To find the strain along [001] under uniaxial stress for which the uniaxial stress of W2C (Pbcn) is -4.7 GPa (within 0.7 GPa), I ran a series of PBEsol calculations in VASP. Only -1.6, -0.8, +0.8 and +1.6 % can be used as settings.

The first run, at -0.8 %, gives -3.3 GPa.

The value so far is too high. Since more stretching needs more tensile stress, I moved to -1.6 %, which gave -6.6 GPa. No available setting meets the tolerance. The target of -4.7 GPa lies between the results for -1.6 % and -0.8 %, which are neighbouring settings, but neither is close enough. The closer of the two is -0.8 %, with -3.3 GPa. A straight line between the two results reaches the target at about -1.14 %.